### Selection of crystals of three elements by volume per atom

The question was which of 13 crystals of three elements had a volume per atom of 28.727 Å³, within 0.700 Å³. The volume per atom was calculated for one candidate at a time with LDA in Quantum ESPRESSO.

Below, the already known mean atomic mass is listed for every candidate.

| candidate | structure | mean atomic mass (u) |
|---|---|---|
| Mn3FeNi12 | P4/mmm | 58 |
| ScInN2 | R-3m | 47 |
| SrHBr | P4/nmm | 56 |
| Mg2TeSe | Cm | 64 |
| TiIr3O8 | P2/m | 63 |
| Sc2CuAg | P4/mmm | 65 |
| KAuTe | P6_3/mmc | 121 |
| ScTi3N4 | Pm-3m | 31 |
| W2Se3S | P3m1 | 106 |
| BaCdF4 | P4/mmm | 54 |
| Ge2TeS | Cm | 76 |
| La4Te3S | Pm-3m | 121 |
| GaPO4 | P3_121 | 27 |

Earlier results for crystals of three elements showed that those with a higher mean atomic mass mostly had a larger volume per atom, and this guided the choice of candidates.

First, Sc2CuAg was taken, giving a volume per atom of 17.330 Å³.

A candidate with a higher mean atomic mass was needed because the result was too low. W2Se3S, with 106 u, gave 18.883 Å³.

Since the value fell short of the target, the next candidate was KAuTe, with a higher mean atomic mass of 121 u. Its result was 29.060 Å³.

This was the crystal sought, and the search ended after three runs.